# Finding the biaxial strain in the (111) plane that gives SiSn (zinc blende) a chosen mean nearest-neighbour distance

The question is at which biaxial strain in the (111) plane the mean nearest-neighbour distance of SiSn (zinc blende) reaches 2.6145 Å. A tolerance of 0.0005 Å is allowed. Calculations with GFN1-xTB in tblite answer it. Only the following settings can be computed: -0.75, 0, +0.75 and +1.5 %.

At -0.75 %, the first run yields 2.6041 Å.

The value so far is too low. We know that stretching a crystal usually moves its atoms apart. The next setting is therefore +0.75 %. It gives 2.6147 Å.

The target of 2.6145 Å is met within the tolerance. The search stops here.

An interpolation between the runs puts exactly 2.6145 Å at about +0.722 %.